Using MACE at the MACE-MPA-0 level, we search for the strain along the line at right angles to a shortest lattice vector under uniaxial stress that brings the film height of BiSbTe2Se (single layer) to 7.025 Å within 0.005 Å. Runs are available at 0, +0.8, +1.6 and +3.2 % and at no intermediate values.

The first run, at 0 %, gives 7.132 Å. An initial calculation at the limit of the range gave a value above the target. Only settings in one direction are therefore left, and +0.8 % follows with 7.106 Å. Following a straight line through the latest pair of runs points to roughly +3.29 %. The calculation at +3.2 % returns 7.025 Å. The result agrees with the target of 7.025 Å within the tolerance, and the search is complete.